### Biaxial strain in the (001) plane as a means to set the volume per atom of InCuSe2 (I-42d)

At which biaxial strain in the (001) plane does the volume per atom of InCuSe2 (I-42d) reach 25.731 Å³, within 0.020 Å³? We answer this with SevenNet-l3i5 calculations in SevenNet. The accessible settings are restricted to 0, +1, +2 and +3 %.

The run at 0 % returns 25.391 Å³. The current value is too low, and stretching a crystal usually gives it more volume. The search therefore moves to +1 %, with 25.562 Å³. From a straight line through the last two points, the target lies near +2.0 %. The run at +2 %, closest to it, yields 25.719 Å³. The result lies within tolerance, so the search stops after three runs.